How to pick, from crystals of space group R-3, a crystal with a given transverse speed of sound

Here we search among 10 crystals of space group R-3 for a crystal with a transverse speed of sound of 0.935 km/s, give or take 0.090 km/s. Each candidate is calculated separately with PET-OMat-S in UPET.

For each candidate the mean atomic mass is known in advance, as the following table shows.

\begin{tabular}{lr}
\hline
candidate & mean atomic mass (u) \\
\hline
CaLi3MnAs3 & 43 \\
FeNi3S8 & 41 \\
FeCu5Sn6 & 90 \\
TiZnO3 & 32 \\
ScInB2O6 & 28 \\
La3Ni2 & 107 \\
MgHfSe3 & 88 \\
Li2TaPO6 & 32 \\
Ni3PtAs8 & 81 \\
HfNiO3 & 57 \\
\hline
\end{tabular}

A helpful pattern comes from earlier results for crystals of space group R-3: when the mean atomic mass is higher, the transverse speed of sound is mostly lower. We use this to decide where to look.

1. A first calculation for TiZnO3 gives 3.034 km/s.
2. To bring the value down toward the target, we pick a crystal with a higher mean atomic mass, namely FeCu5Sn6 with 90 u. It yields 1.927 km/s.
3. Since the result is too high, the next candidate should have a higher mean atomic mass. La3Ni2, at 107 u, gives 0.988 km/s.

That is close enough to 0.935 km/s, which makes this crystal the one we wanted. We needed three runs to find it.